Objective: a static permittivity of 15.77 ± 0.06 for Sc2AlInO6 (R3), reached by adjusting the pressure. Method: PBEsol, run in the unnamed code. Runs can only be made at the following settings: 0, 2, 4 and 6 GPa.

The initial calculation is made at 0 GPa and returns 16.21.

With 4 GPa, the next run gives 15.35. This follows from the first run, which used the outermost setting and returned a value that was too high, so only one side of the range was left to search.

The last two runs, joined by a straight line, point to roughly 2.0 GPa. Run at 2 GPa: 15.75.

This agrees with the target within tolerance, which ends the search.